The question is which of 11 crystals that contain calcium has a density of states at the Fermi level of 0.402 states/eV per atom, within 0.020 states/eV per atom. The density of states at the Fermi level is calculated with PBEsol in VASP 6.6.1, one candidate at a time.

The table below lists the volume per atom of each candidate, as known from earlier calculations.

| candidate | volume per atom (Å³) |
|---|---|
| Ca2TiMnO6 (P4/mmm) | 10.783 |
| CaLa3In4 (I4mm) | 28.686 |
| CaZrSi2 (Amm2) | 19.515 |
| CaAg5 (P6/mmm) | 20.093 |
| Ca2TiTaO6 (Fm-3m) | 12.046 |
| CaGa2 (I4_1/amd) | 22.020 |
| CaCu5 (P6/mmm) | 14.552 |
| Ca2TiNbSe6 (P-3m1) | 23.391 |
| CaGa2 (R-3m) | 23.779 |
| CaZrC4 (P-1) | 12.695 |
| Ca2TiCrO6 (P4/mmm) | 10.864 |

The choice is guided by a trend seen in earlier results for crystals that contain calcium: a larger volume per atom mostly goes with a higher density of states at the Fermi level.

A first run on Ca2TiTaO6 yields 0.203 states/eV per atom. Since the result is below the target, I picked CaCu5, with a larger volume per atom of 14.552 Å³, and got 0.420 states/eV per atom. This crystal matches 0.402 states/eV per atom within tolerance, which ends the search.